## Matching a set maximum atomic spin moment within a group of crystals of space group Fm-3m that contain oxygen

Which of 9 crystals of space group Fm-3m that contain oxygen has a maximum atomic spin moment of 0.511 μB, within 0.080 μB? The maximum atomic spin moment is calculated for one candidate at a time, with LDA in VASP.

For each candidate, the volume per atom was calculated earlier. These values appear below.

\begin{tabular}{lr}
\hline
candidate & volume per atom (Å³) \\
\hline
Sr2TiMnO6 & 10.9 \\
FeCoPb2O6 & 10.6 \\
BaLaFe2O6 & 11.1 \\
La2AlFeO6 & 10.5 \\
La2RuBiO6 & 14.0 \\
Sr2HfFeO6 & 11.6 \\
La2TiNiO6 & 11.3 \\
La2InRuO6 & 12.7 \\
Sr2CuWO6 & 11.9 \\
\hline
\end{tabular}

For crystals of space group Fm-3m that contain oxygen, earlier results link a larger volume per atom with a smaller maximum atomic spin moment in most cases. The choice of the next candidate followed this rule.

The search starts with Sr2CuWO6. The result is 0.618 μB. This is too high. A crystal with a larger volume per atom is next. This is La2InRuO6, with a volume per atom of 12.7 Å³. It gives 0.449 μB. This crystal is the one sought. The search needed two runs in total.